### Screening crystals of space group P31m for a target minimum direct gap

The target is a minimum direct gap of 2.158 eV ± 0.090 eV. Among 13 crystals of space group P31m, candidates are calculated one by one using PBEsol (Quantum ESPRESSO).

Previously calculated formation energies for all candidates are as follows.

| candidate | formation energy (eV/atom) |
|---|---|
| Al3Ga2BN6 | -1.0922 |
| Ga5InAs6 | -0.2788 |
| Sc2Ga3InN6 | -0.8414 |
| Sc2AlGa3N6 | -1.1159 |
| Y3Al2InN6 | -1.1786 |
| AlGa3In2N6 | -0.5340 |
| Al3GaB2N6 | -1.1001 |
| Ga5InN6 | -0.5011 |
| Rb4Au6S5 | -0.6004 |
| ScAl2Ga3N6 | -1.0773 |
| YSc3Ga3In2N9 | -0.8980 |
| MgZn3Cd2S6 | -0.8327 |
| ScGa3In2N6 | -0.5439 |

For crystals of space group P31m, a smaller minimum direct gap is mostly found together with a higher formation energy, according to earlier results. Candidates are chosen accordingly.

The first candidate, Al3GaB2N6, gives a minimum direct gap of 3.848 eV.

This is above the target, so the next candidate has a higher formation energy: Rb4Au6S5, with a formation energy of -0.6004 eV/atom. It gives 2.184 eV.

Rb4Au6S5 meets the target with 2.184 eV (target 2.158 eV), after two runs.